### A target Young's modulus among crystals that contain sulfur

Using LDA in GPAW 26.7.0, we go through 12 crystals that contain sulfur one at a time, looking for a Young's modulus of 88.58 GPa within 2.00 GPa. Here is the volume per atom for each candidate, taken from earlier calculations.

| candidate | structure | volume per atom (Å³) |
|---|---|---|
| LiYS2 | R-3m | 18.986 |
| RbYS2 | R-3m | 25.452 |
| ZrSeS | P3m1 | 22.224 |
| Na2LiY3S6 | C2/m | 20.513 |
| CdS | wurtzite | 23.743 |
| ZnHgSeS | P3m1 | 22.870 |
| K2Li2TeS | Imma | 23.963 |
| NaYS2 | R-3m | 21.209 |
| CdHg2S3 | I-4m2 | 24.378 |
| ZnCdSeS | R3m | 22.567 |
| Y4AsPS3 | P-6m2 | 23.384 |
| MgS | zinc blende | 21.874 |

Earlier results give a guide for crystals that contain sulfur: when the volume per atom is larger, the Young's modulus is mostly lower.

Starting with ZnCdSeS, we get 64.53 GPa.

Below the target, so we choose Na2LiY3S6, whose volume per atom of 20.513 Å³ is smaller, and obtain 85.77 GPa.

Too low, so we move to a smaller volume per atom and try LiYS2 (18.986 Å³), which gives 87.55 GPa.

That matches 88.58 GPa within the tolerance, so this crystal is our answer.